At which strain along [100] under uniaxial stress does the volume per atom of KMnS2 (C2/c) reach 25.062 Å³, within 0.010 Å³? Calculations with PBE in VASP answer this. A run can be set up at -0.8, 0, +0.8 and +1.6 %, but not at any other setting.

The search starts at 0 %. The result is 24.873 Å³. The current result is too low, and stretching a crystal usually gives it more volume. The search therefore continues with +1.6 %, which gives 25.055 Å³. That meets the target within the tolerance, so the search finishes with two runs.